The question here is what pressure brings the lattice parameter a of MgSiN2 (I-42d) to 4.622 Å, to within 0.002 Å. Calculations with PBEsol in CP2K answer it. Calculations were possible at 0, 2.5, 5 and 7.5 GPa, and at no other settings.

Run 1 at 0 GPa comes out at 4.636 Å. The value so far is too high. Since pressure usually shortens the lattice parameters, the next run goes to 5 GPa, which gives 4.608 Å. A straight line through the last two runs reaches the target at about 2.5 GPa. The nearest available setting is 2.5 GPa, which gives 4.621 Å. That is within the tolerance, so the search stops here.

Here are all the runs described above, in the order they were made.

| pressure (GPa) | a (Å) |
|---|---|
| 0 | 4.636 |
| 5 | 4.608 |
| 2.5 | 4.621 |